Finding the biaxial strain in the (0001) plane that gives CuPtSn2 (P-3m1) a chosen Fermi velocity

The question now is at which biaxial strain in the (0001) plane the Fermi velocity of CuPtSn2 (P-3m1) reaches 9.01 ×10⁵ m/s, to within 0.05 ×10⁵ m/s. I answer it with WC calculations in SIESTA. The runs I have available cover -1, 0, +1 and +2 % and nothing in between.

I begin at 0 %, which gives 9.41 ×10⁵ m/s. So far the result is too high, but one point alone does not show the direction. At +2 % I obtain 8.65 ×10⁵ m/s. A straight line through the last two runs reaches the target at about +1.1 %. The nearest setting available is +1 %, which gives 9.04 ×10⁵ m/s. This is near enough to 9.01 ×10⁵ m/s, and the search is finished.